The goal is to find the biaxial strain in the (001) plane at which the minimum optical phonon frequency of Li2HfO3 (C2/m) comes to 223 cm⁻¹, give or take 2 cm⁻¹. The tool for this is LDA, run in VASP. The calculations could be run only at 0, +1, +2 and +3 %.

At 0 %, the first calculation yields 231 cm⁻¹.

The first result, from an end of the range, was too high. All remaining settings lie on one side of it. The next choice is +2 %. That run returns 196 cm⁻¹.

The runs at 0 % and +2 % bracket the target. A run at +1 %, in between, gives 219 cm⁻¹.

The search stops here with no setting that fits. Neighbouring settings 0 % and +1 % give results on either side of 223 cm⁻¹. Neither is within the tolerance. Setting +1 % comes closest, with 219 cm⁻¹. Linear interpolation puts the target at around +0.7 %.